To find the pressure that gives ReWS4 (P2_1/m) a lattice parameter a of 5.679 Å within 0.002 Å, I ran a series of r2SCAN+D3(BJ) calculations with VASP. Only a fixed set of settings could be run, namely 0, 1, 2 and 3 GPa.

I began at 1 GPa, which gave 5.668 Å.

The last result was too low, and because pressure usually shortens the lattice parameters, the following run used 0 GPa. It returned 5.679 Å.

This falls within the tolerance, and the search was complete.